Calculations with PBE+D4 in VASP 6.6.1 are used to search 8 crystals of three elements. The target is an elastic constant C11 of 38.6 GPa, with a tolerance of 3.0 GPa. One candidate is calculated at a time.

Earlier calculations give the formation energy for every candidate. The following table lists them.

| candidate | formation energy (eV/atom) |
|---|---|
| Li2CuSb (Heusler) | −0.26 |
| GaInSe3 (R3m) | −0.51 |
| Li2AgSb (Heusler) | −0.40 |
| CsLi2Sb (Heusler) | −0.30 |
| RbLi2Sb (Heusler) | −0.38 |
| Al2SeS (P-6m2) | −0.78 |
| Li2MgO2 (P-3m1) | −2.26 |
| Al5AuS8 (F-43m) | −1.05 |

Earlier results for crystals of three elements show a pattern. Those with a higher formation energy mostly have a lower elastic constant C11. This guides the choice of candidates.

First, Li2AgSb is calculated. Its elastic constant C11 is 44.9 GPa. This is too high. The next candidate should have a higher formation energy. We take CsLi2Sb, with a formation energy of −0.30 eV/atom. It gives 60.5 GPa. The result for CsLi2Sb moved away from the target, against the rule of thumb. The formation energy is not all that counts. The search continues. Since the result exceeds the target, the next candidate is chosen with a higher formation energy. This is Li2CuSb, with a formation energy of −0.26 eV/atom, and its calculation yields 40.3 GPa. The search is complete after three runs. This is the crystal sought.